Which of 12 crystals of three elements reaches a density of 4.34 g/cm³, within 0.30 g/cm³? To answer this, the density is calculated with SevenNet-l3i5 in SevenNet 0.13.0, one candidate after another. Each candidate's mean atomic mass is available beforehand and is given in the following table.

```
candidate	structure	mean atomic mass (u)
VNi3N	Pm-3m	48.21
Zr2SO3	Pmn2_1	43.75
Ni5CuRu	P-6m2	65.44
AgHF2	R-3m	36.72
TaNb4Mo5	P4/mmm	103.23
Mg5ZnS6	R3	31.61
LuAlB4	Cmmm	40.87
Al2PN	P3m1	24.74
CoNi2Cu2	R3m	60.68
AlGa3Sb4	I-42m	90.40
CuAuSn2	P3m1	124.48
Cs3AlF6	Fm-3m	53.97
```

The choice of candidates is guided by earlier results for crystals of three elements, in which the density is mostly higher where the mean atomic mass is higher.

The first candidate is Mg5ZnS6, and its density is calculated to be 2.32 g/cm³.

Because the value is below the target, Cs3AlF6 is tried next, since its mean atomic mass of 53.97 u is higher. It returns 4.28 g/cm³.

This crystal is therefore the one that was sought, and the search ends here.